**Tuning the mean nearest-neighbour distance of ZrHf3N4 (Cmmm) by means of the biaxial strain in the (001) plane**

This workflow searches for the biaxial strain in the (001) plane that brings the mean nearest-neighbour distance of ZrHf3N4 (Cmmm) to 2.266 Å (tolerance 0.001 Å). Each run is a SevenNet-0 calculation in SevenNet. The permitted settings are fixed at -1, 0, +1 and +2 %, and no other values can be requested.

The first run, at +2 %, gives 2.270 Å. At this point the result is too high. It is known that stretching a crystal usually moves its atoms apart, so the search moves to +1 %, obtaining 2.266 Å. With this value inside the tolerance, the workflow finishes.